# Rh3Si2 (P-3m1): thickness of a film with (0001) faces required for a target work function

The aim is the thickness of a film with (0001) faces that brings the work function of Rh3Si2 (P-3m1) to 4.80 eV, within 0.01 eV. Calculations with PBEsol in VASP answer this. Computations were restricted to 5, 10.1, 15.1 and 20.2 Å.

Starting at 10.1 Å, the result is 4.65 eV.

The result is below the target. To find the direction, a second run is made at 20.2 Å, which gives 4.80 eV. This is within tolerance of the target, and the search ends.